**Tuning the minimum direct gap of WO3 (ReO3 type) by strain along [110] under uniaxial stress**

At which strain along [110] under uniaxial stress does the minimum direct gap of WO3 (ReO3 type) reach 1.995 eV, within 0.009 eV? This is answered here by calculations with r2SCAN in VASP. For reference, the available settings are -3, -2, -1 and 0 %, and no others.

Starting at −2 %, the calculation gives 1.932 eV. With the value too low and only one point so far, we add a run at 0 %, which gives 2.034 eV. A linear estimate from the last two runs puts the target near −0.8 %. The closest setting that can be used is −1 %, and it gives 1.995 eV. The result meets the target within the tolerance, which ends the search after three runs.